## Picking a crystal from crystals of space group R3 to match a set formation energy

Here I look among 12 crystals of space group R3 for one with a formation energy of −0.337 eV/atom within 0.070 eV/atom, calculating each candidate in turn with PBEsol in VASP. The table below shows the volume per atom for every candidate, taken from earlier calculations.

| candidate | volume per atom (Å³) |
|---|---|
| Al2Ga3Bi3O12 | 12.446 |
| Pd4Bi4Te3Se | 23.919 |
| Co6NiPdSi8 | 11.011 |
| ZrMn2SnO6 | 11.796 |
| LaScAlGaO6 | 10.796 |
| MgZn3Si2Sn2O12 | 10.180 |
| Na4IBr3O12 | 15.098 |
| AlAs2N3 | 13.095 |
| Ga3FeO6 | 9.845 |
| Cd3SeS2 | 25.912 |
| Ni4Sb3S5 | 16.207 |
| AlB5N6 | 6.581 |

I choose using a trend from earlier results for crystals of space group R3: where the volume per atom is larger, the formation energy is mostly higher as well.

1. My first choice is Na4IBr3O12, which gives −0.793 eV/atom.
2. Since that falls short, I pick Ni4Sb3S5, with the larger volume per atom of 16.207 Å³. Its result is −0.359 eV/atom.

With −0.359 eV/atom, Ni4Sb3S5 is close enough to −0.337 eV/atom. The search took two runs.